The aim is to identify which of 9 crystals that contain hafnium has an effective electron mass of 0.345 mₑ within 0.020 mₑ. Candidates are calculated one after another with PBE in the unnamed code. For each candidate, the minimum direct gap obtained in earlier calculations is shown below.

```
candidate	minimum direct gap (eV)
BaSrHfTiO6 (F-43m)	2.5
Sr2ZrHfO6 (I4/m)	3.9
Sr2ZrHfO6 (P4/mmm)	3.7
HfO2 (P2_1/c)	4.1
Hf4SeS7 (R3m)	0.6
Zr3HfO8 (I4/mmm)	3.4
Zr3HfS8 (I-42m)	1.1
HfCdO3 (Cm)	2.2
ZrHfPb2O6 (Fm-3m)	2.4
```

Candidates are selected using a trend found in earlier results for crystals that contain hafnium: those with a larger minimum direct gap mostly have a larger effective electron mass. The search starts with Zr3HfO8, which gives 0.866 mₑ. The last result exceeds the target. A candidate with a smaller minimum direct gap is therefore calculated: HfCdO3 (2.2 eV), which yields 0.338 mₑ. The target is thereby met within the tolerance, and this crystal is taken as the one looked for.